## Memo: biaxial strain in the (0001) plane needed to reach a target strain normal to the plane for AlB3P2N2 (P3m1)

Target: a strain normal to the plane of 0.51 % for AlB3P2N2 (P3m1), within 0.10 %. The setting varied is biaxial strain in the (0001) plane, and the strain normal to the plane is calculated with GFN1-xTB using tblite 0.8.0. Only the following settings can be checked: -2.4, -1.2, +1.2 and +2.4 %.

A first calculation at −2.4 % returns 1.17 %. The value so far is too high. Since a crystal that is stretched in a plane usually gets thinner across it, the next run moves to +1.2 %, which gives −0.53 %. Drawing a straight line through the last two results puts the target near −1.0 %. At −1.2 %, the nearest setting available, the result is 0.57 %. Since this is within tolerance, the search ends after three runs.